To find the biaxial strain in the (0001) plane at which TiMnO3 (R-3) has a volume per atom of 10.42 Å³ (within 0.03 Å³), I ran a series of PBEsol calculations with GPAW 26.7.0. Runs are only possible at -4.5, -3, -1.5 and 0 %, so the answer has to come from one of those settings.

Starting at 0 %, the calculation yields 10.57 Å³. The value so far is too high, and since stretching a crystal usually gives it more volume, the next setting to try is -3 %, which gives 10.23 Å³. A linear estimate from the last two results points to roughly -1.3 %. Running at -1.5 %, the nearest setting to that, gives 10.40 Å³. That meets the target within the tolerance, so we can stop here.